# Screening crystals that contain silicon for a chosen Debye temperature

The target is a Debye temperature of 467 K, within 10 K. The candidates are 11 crystals that contain silicon. Each is calculated in turn with PET-OMAD-S in UPET. The following table shows the mean atomic mass for each candidate. These values are known in advance.

| candidate | structure | mean atomic mass (u) |
|---|---|---|
| Pt6Si2Ge | Fmmm | 144.4 |
| HfTi3Si8 | Pmm2 | 45.6 |
| TiTaSiC3 | C222_1 | 48.8 |
| Si3Ge2PbC2 | Cmm2 | 57.6 |
| LuOs2Si2 | I4/mmm | 122.3 |
| SiSn | P3m1 | 73.4 |
| Pd4Si3Ge | R3 | 72.8 |
| PdPtSi2 | Pmc2_1 | 89.4 |
| Si7Ge2C | Cm | 35.4 |
| SiGe7 | P3m1 | 67.1 |
| Pt8Si3Ge | P4/mmm | 143.1 |

The choice rests on earlier results for crystals that contain silicon. There, a higher mean atomic mass mostly comes with a lower Debye temperature.

Si3Ge2PbC2 is calculated first. Its Debye temperature is 371 K. This is too low. So a crystal with a lower mean atomic mass comes next. That is Si7Ge2C, with a mean atomic mass of 35.4 u. It gives 530 K. Draw a straight line through the last two points. It meets the target near a mean atomic mass of 44.2 u. HfTi3Si8 is closest, at 45.6 u, and yields 583 K. HfTi3Si8 did not behave as expected. Its value moved away from the target. The mean atomic mass alone does not decide the result. We continue. As the result is too high, we proceed to TiTaSiC3, whose mean atomic mass of 48.8 u is higher. The calculation gives 466 K. The result meets 467 K. So this crystal is the answer.